Target: mean nearest-neighbour distance of Pt6Si2Ge (P-62m) equal to 2.4495 Å, within 0.0010 Å. The strain along [11-20] under uniaxial stress needed is found from PET-OMat-S calculations in UPET. Calculations can be carried out at -3, -2, -1 and 0 % and at no other settings.

The search begins at −2 %, which gives 2.4378 Å. Result so far: too low. It is known that stretching a crystal usually moves its atoms apart. Accordingly, −1 % was run next and gave 2.4436 Å.

A straight line through the last two runs reaches the target at about 0.0 %. The nearest available setting, 0 %, gives 2.4495 Å. The value is within the tolerance, and the search was stopped here, after three runs.